This search looks for the biaxial strain in the (0001) plane that brings the band gap of K2NaCl3 (P-3m1) to 5.037 eV, to within 0.004 eV, using PBEsol in VASP 6.6.1. Runs are available at -1.5, -0.75, 0, +0.75 and +1.5 % and at no other settings.

The search begins at 0 %, where the result is 4.984 eV. Too low, then. With just one result there is no telling which way to turn, so the search tries -0.75 % next and obtains 5.028 eV.

The last step went the right way but not far enough, so the next run goes further, to -1.5 %. It gives 5.037 eV. This result is close enough to the target of 5.037 eV, and the search stops.